### Locating the thickness of a film with (0001) faces at which Ti (hcp) reaches a set density of states near the Fermi level

We search for the thickness of a film with (0001) faces that brings the density of states near the Fermi level of Ti (hcp) to 1.23 states/eV per atom, allowing 0.03 states/eV per atom, using r2SCAN in VASP. The setting can take the values 7, 11.6, 16.2 and 20.9 Å, and runs at intermediate settings are not possible.

Starting from 16.2 Å, the calculation returns 1.28 states/eV per atom. Too high, but a single run does not tell us the direction. At 20.9 Å the result is 1.21 states/eV per atom. The result is close enough to 1.23 states/eV per atom, and no further runs are needed.